Finding the biaxial strain in the (001) plane that gives CaF2 (fluorite) a target band gap

Calculations with PBEsol, done in GPAW, are used to find the biaxial strain in the (001) plane at which the band gap of CaF2 (fluorite) comes to 7.210 eV, within a tolerance of 0.004 eV. For reference, the available settings are -3, -2, -1 and 0 %, and no others.

We begin at −2 %, which gives 7.286 eV.

The value is above the target, and a single run cannot tell the direction, so we try −3 % next. The result is 7.293 eV.

That step led in the wrong direction. At −1 %, on the opposite side, the result is 7.258 eV.

That was a step in the right direction, though too short. At 0 %, further along, the result is 7.211 eV.

With this, the target of 7.210 eV is reached within the tolerance, and no further runs are needed.